## Crystals of space group P3m1: selection by volume per atom

The aim is to find, among 10 crystals of space group P3m1, one with a volume per atom of 10.43 Å³ to within 0.60 Å³. Candidates are calculated one after another using MACE-MPA-0 in MACE 0.3.16.

The table below gives the mean atomic mass of each candidate, which is available in advance.

| candidate | mean atomic mass (u) |
|---|---|
| Zn3CuO4 | 40.46 |
| CoNiPtSi6 | 53.47 |
| AlGa2SbAs2N2 | 58.26 |
| AlGaIn2AsN3 | 55.41 |
| AlGa4InN6 | 42.06 |
| Al5BSb6 | 73.02 |
| MgVN2 | 25.82 |
| NiCuIr | 104.82 |
| Si6GePb2C7 | 46.23 |
| Cd5PbSe6 | 103.59 |

Earlier results for crystals of space group P3m1 show that those with a higher mean atomic mass mostly have a larger volume per atom, and this guides the choice.

For the first candidate, AlGa2SbAs2N2, the volume per atom comes out as 17.82 Å³. Since the result exceeds the target, the next candidate is MgVN2, with a lower mean atomic mass of 25.82 u. Its result is 10.51 Å³. That crystal meets the target of 10.43 Å³, and the search stops here.